**Setting the maximum zone-centre phonon frequency without LO shift of Sn (diamond) through adjustment of the biaxial strain in the (001) plane**

For Sn (diamond), the biaxial strain in the (001) plane is sought at which the maximum zone-centre phonon frequency without LO shift equals 224.1 cm⁻¹ within 0.6 cm⁻¹. The search uses GFN1-xTB as implemented in tblite. Calculations can be run only at the following settings: -3, -1.5, 0, +1.5 and +3 %.

The first run, at +3 %, gives 211.4 cm⁻¹. Next is 0 %, which gives 212.8 cm⁻¹. It was chosen because the first run, at an extreme of the range, gave a value below the target, so only one side of the range was left to search.

The change was in the right direction but too small. A run further along, at -1.5 %, gives 218.8 cm⁻¹. On a linear estimate from the two most recent runs, the target lies near -2.8 %. A run at -3 %, the nearest available setting, gives 224.0 cm⁻¹. The result is within tolerance, which concludes the search.

The following table sets out all of the runs above, in the order in which they were performed.

| strain (%) | max. phonon at Γ, no LO shift (cm⁻¹) |
|---|---|
| 3 | 211.4 |
| 0 | 212.8 |
| -1.5 | 218.8 |
| -3 | 224.0 |